Here the goal is a volume per atom of 9.15 Å³ for MgZn2O3 (C2/m), to within 0.02 Å³, by adjusting the biaxial strain in the (001) plane. I did the calculations with rigid-ion Morse in LAMMPS. My runs are limited to -1.5, -0.75, 0, +0.75 and +1.5 %, with nothing in between.

First I tried 0 %. That gives 9.21 Å³.

The result so far is too high, and stretching a crystal usually gives it more volume. That points to -0.75 %, and the run there gave 9.11 Å³. Between the neighbouring settings -0.75 % and 0 %, the result crosses 9.15 Å³, yet both miss the tolerance. The best I have is -0.75 %, at 9.11 Å³. If you draw a straight line between the two, it reaches 9.15 Å³ at about -0.45 %.